In this part we want to find the biaxial strain in the (001) plane at which the band gap of ZnPbP2 (I-42d) reaches 0.543 eV, within 0.010 eV. To answer this we ran calculations with HSE06 in VASP 6.6.1. The runs were limited to 0, +1, +2 and +3 %, so no other settings were available to us.

We started at 0 % and got 0.569 eV. The value from the first run, at the extreme setting, was too high. With only one direction left to go, we moved on to +1 %. This run gave 0.514 eV. So the search ends without a match. The results for the neighbouring settings 0 % and +1 % bracket 0.543 eV, but both are outside the tolerance. We report 0 %, which is closest with 0.569 eV. A straight-line estimate between the two gives about +0.5 %.